The question addressed here is what thickness of a film with (110) faces gives InN (zinc blende) a mean nearest-neighbour distance of 2.07 Å, within 0.01 Å. It is answered by a sequence of PBE calculations in GPAW. Calculations are available only at the following settings: 3.6, 5.4, 7.1 and 8.9 Å.

Starting at 7.1 Å, the value obtained is 2.12 Å. The result lies above the target. To establish the direction of the trend, a second run is performed at 8.9 Å, with the result 2.14 Å. The last step moved the value away from the target, so the next run is made on the other side, at 3.6 Å. It gives 2.07 Å. This lies within the tolerance around the target of 2.07 Å, and the search ends after three runs.